For TaNbP2 (Imm2), we search for the strain along [010] under uniaxial stress that brings the volume per atom to 15.32 Å³ within 0.01 Å³. Each run is an LDA calculation in VASP 6.6.1. For this question the available settings are 0, +1.5, +3 and +4.5 %. Intermediate values cannot be run.

At +3 %, the first calculation gives 15.47 Å³.

The result so far is too high, and stretching a crystal usually gives it more volume. On that basis the search continues with 0 %, which returns 15.32 Å³. With 15.32 Å³ at 0 %, the target is met after two runs.